Target: minimum optical phonon frequency of 157.83 cm⁻¹, tolerance 10.00 cm⁻¹, among 12 crystals of space group P6_3/mmc. Minimum optical phonon frequency is computed per candidate, using r2SCAN in VASP 6.6.1.

Earlier calculations supply bulk modulus for all candidates, listed below.

```
candidate  bulk modulus (GPa)
Ag                      103.7
TiN                     237.8
MoN2                    350.5
MoB2                    293.9
Rh                      282.7
CsHgSb                   23.1
YN                      137.7
TaC                     268.4
Cu                      161.4
Pd                      185.5
KHgSb                    24.0
ScN                     171.0
```

For crystals of space group P6_3/mmc, a higher bulk modulus has mostly gone with a higher minimum optical phonon frequency in earlier results. That trend steers the selection. Starting point Rh, result 90.63 cm⁻¹. The result is below target, so MoN2, with a higher bulk modulus of 350.5 GPa, is next. It gives 159.96 cm⁻¹. Target met. This crystal ends the search after two runs.